**Finding a crystal with a wanted formation energy among crystals that contain niobium**

Among 11 crystals that contain niobium, one with a formation energy of -1.60 eV/atom, within 0.10 eV/atom, is sought. Candidates are calculated one at a time with PBE in VASP.

From earlier calculations, the mean nearest-neighbour distance of every candidate is already known.

\begin{tabular}{lrr}
\hline
candidate & structure & mean nearest-neighbour distance (Å) \\
\hline
Nb2Co3Ag & R-3m & 2.58 \\
NbFeSn2O6 & P4/mmm & 2.12 \\
NbInO4 & P2\_1/c & 2.02 \\
Nb3CN2 & Pmmn & 2.20 \\
Sc2Nb2AgAu & Cm & 2.96 \\
BaSrCa2Nb4O12 & I4mm & 2.16 \\
Nb3V3Mn2 & R3m & 2.60 \\
TiTa4NbC6 & Cm & 2.21 \\
Zr2NbO6 & P-3m1 & 2.18 \\
TiTa2NbO8 & Pmmm & 2.02 \\
TaNb3As2P2 & Cm & 2.56 \\
\hline
\end{tabular}

Earlier results for crystals that contain niobium link mean nearest-neighbour distance and formation energy: where the mean nearest-neighbour distance is larger, the formation energy is mostly higher. This rule guides the search.

The first calculation, for Nb3CN2, gives -0.89 eV/atom. The result is too high. Next is NbInO4, whose mean nearest-neighbour distance is smaller at 2.02 Å, and it gives -2.12 eV/atom. The last two results, joined by a straight line, suggest a mean nearest-neighbour distance of about 2.10 Å. Among the remaining crystals, NbFeSn2O6 at 2.12 Å is closest. It gives -1.62 eV/atom. This crystal meets the target within the tolerance, which ends the search.